### Locating a target density among crystals that contain platinum

Suppose we need a crystal with a density of 15.459 g/cm³, within 0.400 g/cm³, from a set of 14 crystals that contain platinum. Calculations with PBEsol in the unnamed plane-wave code are done for one candidate after another. The following table gives the known mean atomic mass for every candidate.

\begin{tabular}{lrr}
\hline
candidate & structure & mean atomic mass (u) \\
\hline
FeCoNi4Pt3 & Cm & 104 \\
Al3CoNiPt & P4mm & 66 \\
CuPt3 & P4/mmm & 162 \\
CoPt & P4/mmm & 127 \\
Fe4CoPt5 & P4/mmm & 126 \\
Sr2LiPt & R3m & 94 \\
AgPt & WC type & 151 \\
Al3NiPtRu & P4mm & 73 \\
PtSn3P2 & P1 & 102 \\
AlCoAgPt & F-43m & 97 \\
Co3Ni4Pd8Pt & R3m & 91 \\
Mn5Ni4Pt & P4/mmm & 70 \\
AlPt2 & P6\_3/mmc & 139 \\
Ni4Pt4Ge3Sn5 & Pm & 114 \\
\hline
\end{tabular}

For crystals that contain platinum, a higher mean atomic mass mostly goes with a higher density, as earlier results show. We use this to choose among the candidates.

The search opens with Co3Ni4Pd8Pt, whose density is 11.637 g/cm³. This is too low, so we turn to a crystal with a higher mean atomic mass: Ni4Pt4Ge3Sn5, with 114 u. It gives 11.051 g/cm³. Against expectation, Ni4Pt4Ge3Sn5 moved away from the target, a reminder that the mean atomic mass is only a rough guide. Since the result is too low, we move to AgPt, whose mean atomic mass of 151 u is higher. Its result is 16.055 g/cm³. Joining the two most recent results by a straight line, the target should lie at a mean atomic mass of roughly 147 u. We therefore try AlPt2 (139 u) and obtain 15.828 g/cm³. The result agrees with 15.459 g/cm³ within the tolerance, so this is the crystal that was sought.